Finding the thickness of a hydrogen-capped film with (0001) faces that gives C (P6_3/mmc) a target ionisation energy

This search looks for the thickness of a hydrogen-capped film with (0001) faces that brings the ionisation energy of C (P6_3/mmc) to 3.40 eV, to within 0.03 eV, using PBEsol calculations in Quantum ESPRESSO 7.5. The workflow accepts 4.1, 8.3, 12.4 and 16.5 Å as settings and no others.

A first calculation at 16.5 Å gives 3.32 eV.

Only settings on one side of the first run remain, since that run sat at the end of the range and fell below the target. Running 12.4 Å gives 3.40 eV. The target of 3.40 eV is met within the tolerance after two runs.